The study searches 16 crystals of space group Cmmm for one with a longitudinal speed of sound of 6.35 km/s, within 0.10 km/s. We compute the longitudinal speed of sound for one candidate after another, using PET-OMAD-S in UPET 0.3.1. For every candidate, we know the mean atomic mass in advance, as the table shows.

```
candidate    mean atomic mass (u)
Cd2SnPbS4                    84.9
TaSi                        104.5
Al4RuMo                      50.8
VMo3                         84.7
WMo                         139.9
WSiGe                        94.9
NbMo3                        95.2
AlGaCu10Hg4                  95.9
W2MoSe9                      97.9
V4C3O                        32.0
CaCuPt4                     147.3
HfNbAl6                      54.2
TaMo3                       117.2
Ta3WS8                       81.9
Ti4Al3In                     48.4
TiNbMo2                      83.2
```

Earlier results for crystals of space group Cmmm show that those with a higher mean atomic mass mostly have a lower longitudinal speed of sound. This guides the choice of candidates.

TaMo3 comes first and gives 5.33 km/s. The result falls short of the target. We therefore pick WSiGe, whose mean atomic mass is lower at 94.9 u, and obtain 6.04 km/s. A linear estimate from the last two results suggests a mean atomic mass of about 85.2 u. Among those left, Cd2SnPbS4 is nearest, at 84.9 u. Its result is 3.92 km/s. With Cd2SnPbS4, the value moves away from the target despite the rule of thumb. The mean atomic mass is thus not the only factor, and we go on. Since the value lies below the target, we choose a lower mean atomic mass and calculate V4C3O (32.0 u), which gives 8.95 km/s. A linear estimate from the last two results suggests a mean atomic mass of about 59.3 u. Among those left, HfNbAl6 is closest with 54.2 u. Its result is 6.40 km/s. This crystal meets 6.35 km/s, and the search concludes.